I looked for a crystal with an effective hole mass of 1.88 mₑ, within 0.06 mₑ, among 15 crystals of four elements, working through them one at a time with LDA in SIESTA. I should add that the structures used here had already been relaxed with PBEsol. Earlier calculations give the band gap for every candidate, and I have collected these in the following table.

| candidate | structure | band gap (eV) |
|---|---|---|
| Al3Ga3In2N8 | Pm | 1.61 |
| ZrHfPb2O6 | Pm | 2.57 |
| Ti2Pt2SiGe | R3m | 0.87 |
| MgPb3Te2Se2 | P3m1 | 0.71 |
| MgZn2Cd2Te5 | Imm2 | 1.06 |
| TaNbBi2O8 | Pm | 2.06 |
| Na2Cd3Se2S2 | Cmm2 | 0.98 |
| MgGaInO4 | Imma | 2.17 |
| Rb2CaHfSe4 | C2/m | 0.84 |
| HfGe2SnO8 | Cmm2 | 1.55 |
| NaLiAs2Se4 | Cm | 0.52 |
| Zr2HfSiO8 | I-4 | 4.05 |
| Li6AsPO8 | P23 | 4.33 |
| HfGeSn2O8 | P2/m | 1.26 |
| Sc2AlInN4 | R-3m | 1.26 |

In earlier results for crystals of four elements, the ones with a larger band gap mostly have a larger effective hole mass too, so I picked candidates with that in mind.

I started with TaNbBi2O8, whose effective hole mass came out at 1.61 mₑ. This was too low, which called for a larger band gap. I chose ZrHfPb2O6 at 2.57 eV, and the result was 0.57 mₑ. Against expectation, the value for ZrHfPb2O6 drifted away from the target, a sign that the band gap is not all that matters. I went on searching. Being too low, the result pointed to a crystal with a larger band gap. That was Li6AsPO8, at 4.33 eV, with a result of 1.88 mₑ. That makes this crystal the one being looked for, and the search stops here.